At which biaxial strain in the plane normal to [001] does TiAl (P4/mmm) have a pressure of 3.2 GPa? Tolerance 0.3 GPa. Runs use LDA in the unnamed code. The available settings are -3, -2.5, -2, -1.5, -1, -0.5, +0.5, +1, +1.5, +2.5 and +3 %. Nothing in between can be run.

Run 1, at −0.5 %, gives 0.6 GPa. Value too low at this point. Stretching a crystal lowers the pressure in it, so we try −3 % next. The run gives 3.9 GPa.

By a straight line through the last two points, the target lies at about −2.47 %. The run at −2.5 %, the closest setting available, gives 3.2 GPa. 3.2 GPa at −2.5 %. Close enough to 3.2 GPa. Search finished after three runs.